**Locating a chosen longitudinal speed of sound among crystals that contain aluminium**

Calculations with SevenNet-l3i5, carried out in SevenNet for one candidate after another, are used to find which of 12 crystals that contain aluminium has a longitudinal speed of sound of 6.4 km/s within 0.1 km/s. As a guide, the known mean atomic mass of each candidate is collected in the table that follows.

```
candidate,structure,mean atomic mass (u)
Lu3AlO6,R-3,64.79
AlGa2Cd3Bi3Te3,Cm,126.12
Al3As2P,I-4m2,43.63
Al4Co3Ni2Ru3,P2/m,58.78
AlRuBi2O6,R-3,64.20
Hf8AlGa3,P422,138.67
AlGa3Cu4O8,P-3m1,38.65
Sc3AlO6,R32,25.78
LaAl2B,P6_222,50.92
MgAl4SnO8,F-43m,27.07
AlMo3,Fm-3m,78.71
LaAl2BiO6,P4/mmm,49.78
```

For crystals that contain aluminium, earlier results link a higher mean atomic mass to a lower longitudinal speed of sound in most cases. The choice of the next candidate follows this rule.

Calculated first, MgAl4SnO8 has a longitudinal speed of sound of 7.1 km/s.

Being too high, the value points to a higher mean atomic mass. Accordingly, Al3As2P (43.63 u) is calculated next, giving 6.1 km/s.

According to a straight line through the two most recent results, the target corresponds to a mean atomic mass of about 38.66 u. Of the crystals not yet calculated, AlGa3Cu4O8, with 38.65 u, lies nearest, and it gives 6.4 km/s.

This crystal is the one sought, and the search ends after three runs.